## Screening crystals that contain tungsten by mean nearest-neighbour distance

One of 15 crystals that contain tungsten is to be found whose mean nearest-neighbour distance is 2.6394 Å, to within 0.0100 Å. PBE+D3(BJ) calculations in GPAW treat one candidate at a time. Known beforehand is the mean atomic mass of every candidate:

```
candidate,structure,mean atomic mass (u)
W2Mo2Se7S,Pm,95.37
HfTaW2Se8,P-6m2,113.24
WMoTe2S2,Pm,99.85
VW3Te6Se2,Pm,127.17
Ta2WMoSe8,P3m1,106.12
WAsBr,P-6m2,112.89
W2Mo2Te5SeS2,Pm,111.72
VWMo2Se8,P-6m2,88.20
ReW3S8,P-6m2,82.85
NbW3Se2S6,P3m1,82.89
HfWTe2S2,P-6m2,113.61
V2WMoS8,Pmm2,53.18
VW2MoS8,P3m1,64.25
WMoSeS3,Pm,75.82
WMoSe4,Cm,99.28
```

Since earlier results for crystals that contain tungsten mostly pair a higher mean atomic mass with a larger mean nearest-neighbour distance, the search is guided by the mean atomic mass.

Starting with V2WMoS8, the calculation gives 2.3565 Å.

Since the value is too low, the next candidate has a higher mean atomic mass: HfWTe2S2, with 113.61 u. Result: 2.6402 Å.

The search is over: this is the crystal sought. Total: two runs.